This section describes a search among 13 crystals of space group Cm for a density of 3.093 g/cm³ (tolerance 0.200 g/cm³). Candidates were calculated sequentially with r2SCAN in VASP.

Known values of mean atomic mass for the candidates are collected in the table below.

| candidate | mean atomic mass (u) |
|---|---|
| Si3Ge | 39.2 |
| GaInAs2 | 83.6 |
| In6Bi2Sb3P | 125.3 |
| GeSn2Pb3 | 155.3 |
| In6As5P | 91.2 |
| MgCd5S6 | 64.9 |
| Zr3GeSn2 | 97.3 |
| NaLiY2S4 | 42.0 |
| SiSn7 | 107.4 |
| Ga3InAsP3 | 61.5 |
| Sn4Se5S3 | 80.5 |
| Si3Ge4C | 48.3 |
| Tl3AsSe2S | 125.4 |

Among crystals of space group Cm, a higher mean atomic mass has in earlier results mostly gone with a higher density. The selection of candidates was guided accordingly.

We began with Tl3AsSe2S, obtaining a density of 7.089 g/cm³. This is too high, so a crystal with a lower mean atomic mass was chosen next: Si3Ge, with a mean atomic mass of 39.2 u. It gives 3.023 g/cm³. The search is thus completed with Si3Ge, whose value of 3.023 g/cm³ meets the target, after two runs.